At which biaxial strain in the (001) plane does the volume per atom of VCuSeS (Pmm2) come to 19.033 Å³, within 0.009 Å³? Calculations with LDA in CP2K answer this. The available settings are limited to -1, -0.5, 0, +0.5 and +1 %, and no runs are possible between or beyond them.

The search begins at +0.5 %. The result is 18.996 Å³. The value so far is too low. Since stretching a crystal usually gives it more volume, the next run moves to +1 %, which gives 19.038 Å³. This is within the tolerance, so the search ends here after two runs. An interpolation between the runs gives about +0.940 % as the setting for exactly 19.033 Å³.